### Selection of a crystal by net spin moment per atom from films that contain oxygen

The aim is to find which of 9 films that contain oxygen has a net spin moment per atom of 0.222 μB, within 0.040 μB. The net spin moment per atom is calculated with PBEsol in SIESTA, one candidate at a time. From earlier calculations, the candidates have the following densities of states near the Fermi level.

```
candidate      crystal structure                    film  DOS within 0.2 eV of the Fermi level (states/eV per atom)
TiVO4(100)               P-42_1m                   4.6 Å                                                      0.371
Sr2CrO4(001)              I4/mmm                   6.4 Å                                                      0.422
BaFe2S2O(100)               Pmmn                   7.7 Å                                                      0.452
Cr2SO3(100)                    –   9 Å, S at the surface                                                      0.354
TaVO4(010)                  Cmmm                  13.3 Å                                                      0.530
MnO(110)                       –  9 Å, Mn at the surface                                                      0.573
TiAlO3(11-20)                R3c                   9.9 Å                                                      0.408
CdCoO2(10-10)               R-3m                   4.4 Å                                                      0.646
HfVO4(010)                  Cmmm                   9.9 Å                                                      0.375
```

Earlier results for films that contain oxygen show that those with a higher density of states near the Fermi level mostly have a larger net spin moment per atom, which guides the choice.

The first candidate is Sr2CrO4(001), with a net spin moment per atom of 0.282 μB. Since the value exceeds the target, HfVO4(010) follows, with a lower density of states near the Fermi level (0.375 states/eV per atom) and a result of 0.167 μB. Linear estimation from the last two results suggests a density of states near the Fermi level near 0.397 states/eV per atom. Among the remaining crystals, TiAlO3(11-20) with 0.408 states/eV per atom is closest and gives 0.199 μB. This is within tolerance of the target, 0.222 μB, so this crystal is the one sought. The search took three runs.